**AlGa3O6 (R3): setting the volume per atom by biaxial strain in the (0001) plane**

The aim is to find the biaxial strain in the (0001) plane at which the volume per atom of AlGa3O6 (R3) reaches 10.32 Å³, to within 0.03 Å³. Calculations with GFN1-xTB in tblite are used for this. The available settings are limited to -1.5, 0, +1.5 and +3 %.

The search starts at +1.5 %, which gives 10.53 Å³.

Because stretching a crystal usually gives it more volume, a value that is too high points towards -1.5 %. That setting yields 10.13 Å³.

Drawing a straight line through the last two results gives about -0.1 %, so the next run is at 0 %, the nearest setting. It gives 10.33 Å³.

The result is close enough to the target, and no further runs are needed.